### Matching a target formation energy within a set of crystals that contain barium

We want to find, among 13 crystals that contain barium, one whose formation energy is -0.424 eV/atom to within 0.100 eV/atom. Each candidate is calculated in turn with PBE in GPAW.

Below is the volume per atom of every candidate as obtained in earlier calculations.

| candidate | structure | volume per atom (Å³) |
|---|---|---|
| BaSr2Ti3O9 | P3m1 | 12.695 |
| BaSr4Al9 | R-3m | 25.871 |
| BaCoSnTe4 | I-4 | 36.063 |
| Ba2TaBiO6 | R-3 | 16.200 |
| BaNiCuAs2 | I-4m2 | 20.775 |
| BaMgC2O6 | R-3c | 12.740 |
| Ba3CdP2O | P4/mmm | 33.001 |
| Ba2CaSn3O9 | Amm2 | 14.153 |
| Ba2SrHf3O9 | Cmmm | 14.759 |
| Ba2HfTiO6 | Fm-3m | 13.969 |
| BaPtAs | P2_13 | 26.470 |
| Ba2NbBiO6 | P4/mmm | 16.167 |
| BaF2 | Pnma | 18.723 |

Since earlier results for crystals that contain barium show that those with a larger volume per atom mostly have a higher formation energy, we let the volume per atom guide which candidate comes next.

Starting with Ba2HfTiO6, the formation energy is -3.182 eV/atom. Because the result is too low, we choose Ba3CdP2O next, whose volume per atom of 33.001 Å³ is larger. Its value is -1.215 eV/atom. Below target. The next choice is BaCoSnTe4, with a larger volume per atom of 36.063 Å³. Its result is -0.433 eV/atom. Since the result agrees with the target value, -0.424 eV/atom, within the tolerance, this is the crystal we wanted.